## Target longitudinal speed of sound: a search over crystals that contain thorium

We searched 12 crystals that contain thorium for a longitudinal speed of sound of 4.59 km/s within 0.10 km/s, calculating one candidate at a time with PBEsol in the unnamed plane-wave code. Below are the volumes per atom of the candidates, as found in earlier calculations.

| candidate | volume per atom (Å³) |
|---|---|
| ThIr2 (cubic Laves) | 18.42 |
| ThCu2Ge2 (P4/nmm) | 17.15 |
| ThY3N4 (Pm-3m) | 15.06 |
| ThSn2O6 (P-31m) | 13.84 |
| ThPt3 (P6_3/mmc) | 18.33 |
| ThRu2Ge2 (I4/mmm) | 17.85 |
| ThIr (Cmcm) | 22.71 |
| ThRu3Si2 (P6/mmm) | 16.09 |
| ThRh (Cmcm) | 22.39 |
| ThZn2 (P6/mmm) | 20.61 |
| ThSc (P4/mmm) | 27.15 |
| ThLuAl6 (P-6m2) | 19.65 |

Earlier results show that, for crystals that contain thorium, the longitudinal speed of sound is mostly lower when the volume per atom is larger. This guides which candidate comes next. For ThRu3Si2, the first candidate, the result is 5.78 km/s. Since the value is too high, we pick ThZn2 with its larger volume per atom (20.61 Å³) and obtain 3.77 km/s. A linear estimate from the last two results points to a volume per atom near 18.77 Å³, so we take ThIr2 (18.42 Å³), the nearest remaining, and get 4.29 km/s. By a straight line through the last two results, the target lies at a volume per atom of about 17.16 Å³. The closest remaining crystal, ThCu2Ge2 (17.15 Å³), gives 4.53 km/s. That matches 4.59 km/s within tolerance, and this crystal is the one looked for, found after four runs.